**Finding a crystal with the right minimum direct gap among crystals with the fluorite structure**

The task is to pick, from 13 crystals with the fluorite structure, the one whose minimum direct gap is 9.93 eV within 0.20 eV. We work through the candidates one by one, using HSE06@PBE in GPAW 26.7.0. The structures used here were relaxed beforehand with PBEsol, another method. We already have the mean atomic mass for all the candidates, as listed here.

| candidate | mean atomic mass (u) |
|---|---|
| HfO2 | 70.16 |
| PbBr2 | 122.34 |
| CaCl2 | 36.99 |
| SrCl2 | 52.84 |
| PbCl2 | 92.70 |
| BeF2 | 15.67 |
| BaCl2 | 69.41 |
| PbF2 | 81.73 |
| BaF2 | 58.44 |
| HgF2 | 79.53 |
| CdF2 | 50.14 |
| SrF2 | 41.87 |
| SnF2 | 52.24 |

Earlier results for crystals with the fluorite structure show that those with a higher mean atomic mass mostly have a smaller minimum direct gap. We can use this to guide our choice.

1. The first candidate is PbCl2, and its minimum direct gap comes out as 5.19 eV.
2. To bring the value up toward the target, we try CaCl2, with a lower mean atomic mass of 36.99 u. The result is 6.41 eV.
3. We are below the target, so we go to BeF2, whose mean atomic mass of 15.67 u is lower. This gives 9.85 eV.

This crystal matches the target closely enough, and the search is complete.